Adjusting strain along [1-100] under uniaxial stress to set the uniaxial stress of BN (P6_3/mmc)

The aim was a uniaxial stress of -13.75 GPa for BN (P6_3/mmc), with a tolerance of 1.00 GPa, reached by varying the strain along [1-100] under uniaxial stress. All runs were done in VASP 6.6.1 at the rev-vdW-DF2 level. Runs were available for -1.6, -0.8, +0.8 and +1.6 %, and only for these.

The first run, at +0.8 %, gave 6.60 GPa.

It is known that more stretching needs more tensile stress. With the value too high, -1.6 % was chosen next and gave -13.77 GPa. This lay close enough to -13.75 GPa, and the search was ended after two runs.